# A search among point defects in crystals that contain gallium for a chosen defect formation energy

Which of 12 point defects in crystals that contain gallium has a defect formation energy of 0.42 eV, within 0.10 eV? We calculate the defect formation energy with PBE in GPAW 26.7.0, one candidate at a time.

Earlier calculations provide the outward shift of the neighbours of all candidates, listed here.

```
candidate   crystal structure                                               defect  mean outward shift of neighbours (Å)
Ga2SeS                      –                   S vacancy, sheet, cell of 35 atoms                                −0.190
Ga2InAu2             P6_3/mmc                  Au-on-In antisite, cell of 30 atoms                                 0.002
AlGaH6                   Imma  H vacancy (next to 1 Al and 1 Ga), cell of 31 atoms                                 0.125
Nb3Ga                   Pm-3n                         Ga vacancy, cell of 31 atoms                                 0.003
GaAs              zinc blende                  Ga-on-As antisite, cell of 54 atoms                                −0.011
Ga2Cu2Se3S                 C2                         Ga vacancy, cell of 31 atoms                                −0.096
Ga3BAs4                 P-43m                   As-on-B antisite, cell of 32 atoms                                 0.432
Ga3Fe                P4_2/mnm                         Fe vacancy, cell of 31 atoms                                −0.048
GaAlAs2                 P-4m2                         Al vacancy, cell of 31 atoms                                −0.157
AlGa2Bi3                 P3m1    Bi-on-Ga antisite (site 2 of 2), cell of 24 atoms                                 0.278
GaSe                        –           Ga-on-Se antisite, sheet, cell of 36 atoms                                 0.158
GaIn2Te3                 Immm           Te vacancy (site 1 of 2), cell of 29 atoms                                 0.225
```

For point defects in crystals that contain gallium, earlier results suggest that the defect formation energy is mostly lower where the outward shift of the neighbours is larger. We use this as a guide.

Starting with the Ga-on-As antisite in GaAs, we obtain 2.56 eV. This is too high, so we move to a crystal with a larger outward shift of the neighbours: the Bi-on-Ga antisite in AlGa2Bi3, with 0.278 Å. It gives 0.97 eV. A linear estimate from the last two results places the target near an outward shift of the neighbours of 0.378 Å. The nearest remaining candidate is the As-on-B antisite in Ga3BAs4 (0.432 Å), which yields 0.41 eV. This crystal therefore meets the target of 0.42 eV, and the search is complete.